## Selection of crystals of two elements by minimum direct gap

The search seeks, among 11 crystals of two elements, one with a minimum direct gap of 5.234 eV to within 0.200 eV, calculating each candidate in turn with LDA in Elk. All structures are those obtained by prior relaxation with rev-vdW-DF2. The candidates, with their known mean atomic mass:

\begin{tabular}{lrr}
\hline
candidate & structure & mean atomic mass (u) \\
\hline
AlP & P6\_3/mmc & 28.98 \\
MgCl2 & R-3m & 31.74 \\
ZnO & rock salt & 40.69 \\
GaN & P-6m2 & 41.87 \\
AlN & P-6m2 & 20.49 \\
WO2 & P6\_3/mmc & 71.95 \\
SnSe2 & CdI2 type & 92.22 \\
GeSe & Pnma & 75.80 \\
SiSe2 & I-42d & 62.01 \\
ZnO & P6\_3/mmc & 40.69 \\
BN & NiAs type & 12.41 \\
\hline
\end{tabular}

Earlier results for crystals of two elements show that those with a higher mean atomic mass mostly have a smaller minimum direct gap, which guides the choice of candidates. Calculation begins with SiSe2, whose minimum direct gap is 2.223 eV. To raise the result, BN, with a lower mean atomic mass of 12.41 u, is calculated next: 5.116 eV. This meets the target of 5.234 eV within the tolerance, so the crystal is the one looked for.